# Looking through cadmium-doped crystals for a given change in volume per atom

Among 11 cadmium-doped crystals, I searched for one with a change in volume per atom of 1.37 %, to within 0.09 %, calculating candidates one by one with r2SCAN in the unnamed code.

Below is the distance to the site's neighbours of each candidate, taken from earlier calculations.

```
candidate     crystal structure                      defect  mean distance to neighbours (Å)
TlBiTe2                    R-3m  Cd-doped, cell of 28 atoms                           3.2423
YAl4N5                     C2/m  Cd-doped, cell of 60 atoms                           2.2880
ZnAg2SiO4                    Pc  Cd-doped, cell of 32 atoms                           2.1594
CuPd                  CsCl type  Cd-doped, cell of 32 atoms                           2.6696
GaAgSe2                   I-42d  Cd-doped, cell of 40 atoms                           2.6221
Al3Ga4As7                   R3m  Cd-doped, cell of 42 atoms                           2.5979
La2Zn2SbAsO2               P4mm  Cd-doped, cell of 32 atoms                           2.8628
CuBC4N4                   P-43m  Cd-doped, cell of 40 atoms                           2.1643
Sc6In2O                   Fm-3m  Cd-doped, cell of 36 atoms                           3.1701
TiAlCo2                 Heusler  Cd-doped, cell of 32 atoms                           2.6021
Zn2Al7                    P-31m  Cd-doped, cell of 27 atoms                           2.8712
```

The choice is guided by earlier results for cadmium-doped crystals, where a larger distance to the site's neighbours has mostly come with a smaller change in volume per atom.

I start with Cd-doped ZnAg2SiO4, which gives 2.10 %. Too high, so I move to a larger distance to the site's neighbours and pick Cd-doped YAl4N5 (2.2880 Å). The result is 1.38 %. Cd-doped YAl4N5 meets the target with 1.38 %, after two runs.